Width of the top valence band of CaCd2P2 (P-3m1) as a function of pressure

Aim: find the pressure at which CaCd2P2 (P-3m1) has a width of the top valence band of 2.37 eV, within 0.04 eV. Method: PBEsol, run in the unnamed plane-wave code. The choice is restricted to -2, -1, 0, 3, 7, 15, 30, 50, 75 and 100 GPa.

At 0 GPa, the first calculation gives 2.13 eV. That is too low, and one run does not show which way to go. A second run at -2 GPa gives 2.04 eV. The last two runs, joined by a straight line, point to about 5.3 GPa. The run is made at 7 GPa, the nearest setting, and gives 2.38 eV. That is within the tolerance, so the search ends here.